We want the biaxial strain in the (001) plane that brings the volume per atom of Cu2NF (P-4m2) to 11.85 Å³, with a tolerance of 0.04 Å³. To find it, we run calculations with PBE in SIESTA at several settings. Only the settings -1.5, 0, +1.5 and +3 % are open to us, so we work with these.

We start at 0 %. The result is 12.08 Å³.

So far the result is too high. Here it helps that stretching a crystal usually gives it more volume. Following that, we move to -1.5 %, which gives 11.85 Å³.

This meets the target of 11.85 Å³ within the tolerance, which took two runs in all.